Finding the share of Zr replaced by Ti that gives Zr (fcc) the wanted density

For Zr (fcc), we search for the share of Zr replaced by Ti that gives a density of 5.420 g/cm³, with a tolerance of 0.100 g/cm³. The calculations use PBEsol in CP2K 2026.2. Calculations are limited to this set: 0, 25, 50, 75 and 100 %.

Our starting point is 25 %, with a result of 6.347 g/cm³.

Too high so far. To see which way the value moves, we try 50 % and get 5.896 g/cm³.

From the last two runs, a linear estimate puts the target at roughly 76 %. We run at 75 %, as close as we can get, and obtain 5.379 g/cm³.

This is within the tolerance of the target, so the search stops here.